**Finding the biaxial strain in the (001) plane that gives CeO2 (fluorite) the mean nearest-neighbour distance we want**

Our goal here is a mean nearest-neighbour distance of 2.3267 Å for CeO2 (fluorite), within 0.0010 Å. We vary the biaxial strain in the (001) plane and calculate each setting with PBEsol in VASP. We can only run calculations at -1, -0.5, 0, +0.5 and +1 %, so those are the settings we have to work with.

We begin with 0 %, which gives 2.3373 Å. Right now we are too high. Here the physics helps: stretching a crystal usually moves its atoms apart. That points us to -1 %, which gives 2.3267 Å. We are within the tolerance now, so we can stop. In total it takes two runs.